The task is to determine at which strain along [111] under uniaxial stress the uniaxial stress of BaTiO3 (cubic perovskite) comes to 4.1 GPa within 0.9 GPa. Each run is a PBEsol calculation in VASP 6.6.1. Only the settings -3, -1.5, +1.5 and +3 % are open to calculation, so the search proceeds over this list alone.

A first calculation at -3 % yields -9.8 GPa. So far the value is too low. Since more stretching needs more tensile stress, the next setting should lie on the side that corrects this, and we therefore try -1.5 %, which gives -4.8 GPa. A straight line through the last two runs reaches the target at about +1.2 %. The nearest available setting is +1.5 %, and it gives 4.5 GPa. Since this is close enough to the target of 4.1 GPa, no further runs are needed.